The aim is to identify, among 10 crystals that contain indium, a crystal with a formation energy within 0.0700 eV/atom of -1.9201 eV/atom. The formation energy is obtained with PBEsol in Quantum ESPRESSO for a single candidate at a time.

The table below gives, for each candidate, the volume per atom obtained in earlier calculations.

| candidate | structure | volume per atom (Å³) |
|---|---|---|
| Al2GaIn2N5 | C2 | 12.42 |
| In6As5N | P31m | 25.51 |
| InPt3 | Cu3Au type | 15.86 |
| GaInN2 | Pmc2_1 | 13.24 |
| In3AgO2 | R-3m | 20.93 |
| La6ZnInC2 | P4/mmm | 27.15 |
| K2InAs | P6_3/mmc | 31.43 |
| Ba2In2O5 | I4/mmm | 16.84 |
| InBTeF4 | F-43m | 15.10 |
| YAlInN3 | P3m1 | 11.72 |

Among crystals that contain indium, a larger volume per atom has generally gone together with a higher formation energy in earlier results, and the search makes use of this.

Starting with K2InAs, one obtains a formation energy of -0.2023 eV/atom. This is too high, so a crystal with a smaller volume per atom is taken next: InBTeF4, whose volume per atom is 15.10 Å³. It gives -1.9454 eV/atom. This crystal therefore meets the requirement, and the search ends.